The question was which of 11 crystals of space group P4/mmm had a net spin moment per atom of 0.617 μB, within 0.020 μB. We calculated the net spin moment per atom one candidate at a time, with PBE in SIESTA. All the crystal structures had been relaxed beforehand with PBEsol, and those were the structures the calculations used. The table below gave the density of states near the Fermi level for every candidate, taken from earlier calculations.

| candidate | DOS within 0.2 eV of the Fermi level (states/eV per atom) |
|---|---|
| TiCo6AgC2 | 0.765 |
| FeRuBi2O6 | 0.410 |
| Co2AgIr | 1.168 |
| BaTi3O6 | 0.361 |
| Co4NiCu5 | 0.937 |
| AlNi6Pd | 1.281 |
| Sr2ZrRuO6 | 0.465 |
| ZrTi2PbO6 | 0.513 |
| Ba2VBiO6 | 0.188 |
| Co4NiRu5 | 1.564 |
| BaTi2Sb2S | 0.780 |

Among crystals of space group P4/mmm, earlier results showed a higher density of states near the Fermi level mostly going with a larger net spin moment per atom, and that guided which candidate we picked.

We started with BaTi3O6, which gave 0.173 μB. To bring the value up, the next pick had a higher density of states near the Fermi level. It was Co4NiCu5, whose density of states near the Fermi level was 0.937 states/eV per atom, and the result was 0.630 μB. So this was the crystal we had been looking for.